# A wanted minimum direct gap among crystals that contain oxygen

Target: a minimum direct gap of 1.379 eV, within 0.100 eV. Candidates: 13 crystals that contain oxygen. I calculate them one by one with BLYP, in VASP. All structures had been relaxed with PBEsol first. Known mean atomic mass for all candidates:

```
candidate  structure  mean atomic mass (u)
YZnGaO4          R3m                 41.14
ZrO2            Pnma                 41.07
KNbO3           P4mm                 36.00
PbTeO3        P2_1/m                 76.56
Ga2O3           R-3c                 37.49
P2O5            Fdd2                 20.28
Y3AlO6            R3                 38.97
NaBiO3           R-3                 55.99
In2O3           R-3c                 55.53
SrTeO3        P2_1/m                 52.64
ZrO2          P2_1/c                 41.07
BaTeO3        P2_1/m                 62.59
Ba8P4H2O      I4/mmm                 82.70
```

Previous results for crystals that contain oxygen link mean atomic mass and minimum direct gap. Those with a higher mean atomic mass mostly have a smaller minimum direct gap, and I choose on that basis.

I start with SrTeO3. Its minimum direct gap comes out at 1.859 eV. Too high. Moving to a higher mean atomic mass, the next choice is NaBiO3 (55.99 u), which yields 1.369 eV. This crystal fits, which ends the search.